Protocol: the strain along [0001] under uniaxial stress needed for a target maximum zone-centre phonon frequency without LO shift of Pt (hcp)

The question is at which strain along [0001] under uniaxial stress the maximum zone-centre phonon frequency without LO shift of Pt (hcp) reaches 178 cm⁻¹, within 1 cm⁻¹. I answer it with PBE calculations in CP2K 2026.2. The set of settings I can compute is fixed to -1.5, -0.75, 0, +0.75 and +1.5 %, and no other setting can be checked.

The first run, at 0 %, gives 174 cm⁻¹. The value is below the target, and one run does not show the direction. A second run at -1.5 % gives 182 cm⁻¹. I estimate the target at about -0.75 % with a straight line through the previous two runs. Running at -0.75 %, the nearest setting, I obtain 178 cm⁻¹. With this the target is met, and I close the search after three runs.